# The biaxial strain in the (111) plane that gives AlCo (P2_13) a chosen density of states near the Fermi level

At which biaxial strain in the (111) plane does the density of states near the Fermi level of AlCo (P2_13) reach 0.925 states/eV per atom? A deviation of 0.008 states/eV per atom is allowed. The runs use PBE in CP2K. The crystal structures were relaxed beforehand with PBEsol. The settings at which a calculation may be performed are restricted to 0, +1.5, +3 and +4.5 %.

Start at 0 %. The result is 0.759 states/eV per atom. The first value was too low. It came from a setting at the end of the range. Every other setting lies on the same side. We try +1.5 % and get 0.799 states/eV per atom.

Progress, but not enough. The next run goes further, to +4.5 %. The result is 0.924 states/eV per atom. This is within the tolerance. The search ends here.